# Mean nearest-neighbour distance across crystals that contain nickel

Goal: find, among 11 crystals that contain nickel, a crystal whose mean nearest-neighbour distance is 2.367 Å within 0.020 Å. Calculations use PBE in CP2K 2026.2, one candidate at a time.

Already available for every candidate is the mean atomic mass, listed here.

```json
[
  {"candidate": "V2Ni", "structure": "antifluorite", "mean atomic mass (u)": 54},
  {"candidate": "Ta2Ni", "structure": "I4/mcm", "mean atomic mass (u)": 140},
  {"candidate": "AlNi2Mo", "structure": "Heusler", "mean atomic mass (u)": 60},
  {"candidate": "NiMoSi4", "structure": "R-3m", "mean atomic mass (u)": 44},
  {"candidate": "Co2NiRuSi8", "structure": "R3m", "mean atomic mass (u)": 42},
  {"candidate": "ZrHfAlNi", "structure": "F-43m", "mean atomic mass (u)": 89},
  {"candidate": "Ni2OsSi", "structure": "Heusler", "mean atomic mass (u)": 84},
  {"candidate": "NiAg5Sn2", "structure": "Pmm2", "mean atomic mass (u)": 104},
  {"candidate": "NiPt3Si3Ge", "structure": "Pm", "mean atomic mass (u)": 100},
  {"candidate": "ZrAlNi", "structure": "P-62m", "mean atomic mass (u)": 59},
  {"candidate": "NaNiO2", "structure": "C2/m", "mean atomic mass (u)": 28}
]
```

Previous data on crystals that contain nickel link a higher mean atomic mass to a larger mean nearest-neighbour distance in most cases, and that steers which candidate comes next. Co2NiRuSi8 is calculated first and gives 2.317 Å. Since this falls short, a candidate with a higher mean atomic mass is chosen: V2Ni (54 u), which returns 2.422 Å. The linear estimate from the last two results is a mean atomic mass of about 48 u. Of the crystals left, NiMoSi4, at 44 u, is nearest, and it gives 2.359 Å. Close enough to 2.367 Å. This crystal is the one, found after three runs.